The 9 candidates are crystals of space group Pmn2_1, and the aim is a formation energy of 0.35 eV/atom within 0.04 eV/atom. Calculations use r2SCAN+D3(BJ) in GPAW 26.7.0, one candidate per run. Earlier calculations give the following values of volume per atom for the candidates.

| candidate | volume per atom (Å³) |
|---|---|
| WMoTe4 | 25.78 |
| WMoTe2Se2 | 23.20 |
| TaIrTe4 | 26.42 |
| WTe2 | 25.90 |
| SiP2C | 14.63 |
| W2Se3S | 19.87 |
| Bi2S2ICl | 28.31 |
| SiAs2C | 16.94 |
| NbReTe2S2 | 22.13 |

Among crystals of space group Pmn2_1, a larger volume per atom has mostly gone with a lower formation energy in earlier results. The choice is guided by this.

1. For WMoTe2Se2, taken first, the formation energy is -0.39 eV/atom.
2. Too low. Next comes SiP2C, whose volume per atom is smaller (14.63 Å³). Result: 0.38 eV/atom.

The crystal sought has been found.